Finding the biaxial strain in the (001) plane that gives CeCuAgGe2 (I-4m2) a target in-plane stress

Here I determine, with PBE calculations in GPAW, the biaxial strain in the (001) plane at which CeCuAgGe2 (I-4m2) has an in-plane stress of -1.3 GPa within 0.1 GPa. I can give results for -1, -0.5, +0.5 and +1 % only, since these are the settings at which runs are possible.

The first run, at -0.5 %, gives -0.7 GPa. So far the result is too high, and more stretching needs more tensile stress. I therefore tried -1 % next and got -1.3 GPa. With this, the search is done. The result is within the tolerance, and it took two runs.